The runs below seek the thickness of a film with (001) faces at which Ga (Cmce) has a work function of 4.086 eV, within 0.008 eV. All of them were carried out with PBE in GPAW. Because runs are possible only at 4.6, 7, 9.3 and 11.6 Å, any setting outside this list lies beyond what the data set can address.

Starting at 7 Å, the value obtained is 4.120 eV. The result is too high, but one run cannot show which way the setting should change, so the next calculation is done at 4.6 Å. It gives 4.261 eV. Since the previous step led away from the target, the setting is changed the other way, to 9.3 Å, where the value is 4.102 eV. The previous step was in the right direction but too small. A run further on, at 11.6 Å, returns 4.081 eV. This is within the tolerance of the target, so the search ended here after four runs.